Here is how I searched the 17 crystals that contain indium for one with a mean nearest-neighbour distance of 2.0812 Å, to within 0.0300 Å. Each mean nearest-neighbour distance was calculated separately with HSE06 in the unnamed plane-wave code. Below is a table of the candidates with their mean atomic mass, known in advance.

| candidate | mean atomic mass (u) |
|---|---|
| InCuTeS (P1) | 84.51 |
| In2Cu (I4/mcm) | 97.73 |
| InPd2Sn (P4/mmm) | 111.59 |
| In2Pt (antifluorite) | 141.57 |
| InP (wurtzite) | 72.90 |
| InCl (Cmcm) | 75.13 |
| In2Cu2Te3S (C2) | 96.45 |
| InAg4Sn2Sb (I4/mmm) | 113.19 |
| In2O3 (C2/m) | 55.53 |
| InCo4Sn2Sb (I4/mmm) | 88.72 |
| In2Au (antifluorite) | 142.20 |
| ScInSe2 (R3m) | 79.43 |
| ScGa2InS6 (Imm2) | 49.16 |
| ZnInCuSe3 (Cm) | 80.11 |
| InCuO2 (R-3m) | 52.59 |
| InAgS2 (R-3m) | 71.70 |
| Zn2InN (R-3m) | 64.90 |

In earlier results for crystals that contain indium, the ones with a higher mean atomic mass mostly have a larger mean nearest-neighbour distance too, so I picked candidates with that in mind. I started with InP, whose mean nearest-neighbour distance came out at 2.5533 Å. Since the result was above the target, I moved to InCuO2, with a lower mean atomic mass of 52.59 u, and got 1.9241 Å. A straight line through the last two results puts the target at a mean atomic mass of about 57.66 u. Of the crystals left, In2O3 comes nearest, at 55.53 u, and it gave 2.0800 Å. That matches 2.0812 Å, so this crystal is the one the search was after.